The search described below seeks the pressure at which Sr2TiRuO6 (P4/mmm) has a mean nearest-neighbour distance of 2.1064 Å, within 0.0010 Å, with every run done with r2SCAN in VASP. Runs are available at 0, 1.5, 3 and 4.5 GPa and at no other settings, which means the setting in question can only be one of these.

A first calculation at 0 GPa yields 2.1143 Å.
It is known that pressure usually brings the atoms closer together. With the current value too high, this pointed the search toward 1.5 GPa, and the run there gave 2.1088 Å.
The change went the right way but fell short, and a run further along, at 3 GPa, yields 2.1036 Å.
Here the search stops short of success: the target 2.1064 Å lies between the results for 1.5 GPa and 3 GPa, with no setting in between, and neither result is within the tolerance. The closer one is 1.5 GPa, at 2.1088 Å, and linear interpolation suggests about 2.2 GPa.